Identifying a crystal of specified volume per atom among crystals that contain lutetium

This search examines 11 crystals that contain lutetium for a volume per atom of 16.8 Å³, with a tolerance of 0.3 Å³. Each candidate is calculated individually with LDA, using GPAW.

As a basis for the selection, the table lists the previously known mean atomic mass of each candidate.

```
candidate	structure	mean atomic mass (u)
LuZrRu2	Heusler	117.1
LuCo3B2	P6/mmm	62.2
LuNbO4	I4_1/amd	55.3
LaLuO3	P-6m2	72.4
LuAu2	I4/mmm	189.6
LuPd	CsCl type	140.7
Lu2Si2O7	C2/m	47.1
LuRh2	cubic Laves	126.9
LuAlGa2S6	R3	53.4
LuIn2Bi2As	P-6m2	149.6
Lu2Au2GeSn	P3m1	155.9
```

For crystals that contain lutetium, earlier results indicate that the volume per atom is mostly larger where the mean atomic mass is higher. This trend is used to choose the next candidate.

The first calculation, for LuCo3B2, gives 10.0 Å³. This is too low, so a crystal with a higher mean atomic mass is taken next. The choice is LuZrRu2, with a mean atomic mass of 117.1 u, and it gives 16.7 Å³. This crystal therefore meets the target of 16.8 Å³, and the search concludes after two runs.